Among 11 crystals of four elements, which one has a density of 6.5 g/cm³, within 0.2 g/cm³? PBE calculations in VASP are run for one candidate at a time.

The mean atomic mass of each candidate is already known:

```
candidate	mean atomic mass (u)
Y2ScInN4 (Pmmm)	49.2
SrCaFe2O6 (P4/mmm)	33.5
Sr4ScNbS8 (C2/m)	53.2
Ba3SiGe2Sn3 (R32)	104.6
CoPt2RuSi4 (Pm)	82.8
Zr2HfTiSi4 (Pm)	65.1
Zr2NbVSi4 (Pmmm)	54.8
La2Pd3IrSn4 (P4mm)	126.4
MgZnSeS (P3m1)	50.2
In2B2SbN3 (Cm)	51.9
Ca2TiRuO6 (P4/mmm)	32.5
```

For crystals of four elements, mean atomic mass and density mostly rise together: a higher mean atomic mass, a higher density. This guides which candidate comes next.

Ca2TiRuO6 is calculated first. It gives 4.6 g/cm³. Too low. Next is a crystal with a higher mean atomic mass, Zr2HfTiSi4 at 65.1 u. Result: 6.4 g/cm³. That matches 6.5 g/cm³. Search done after two runs.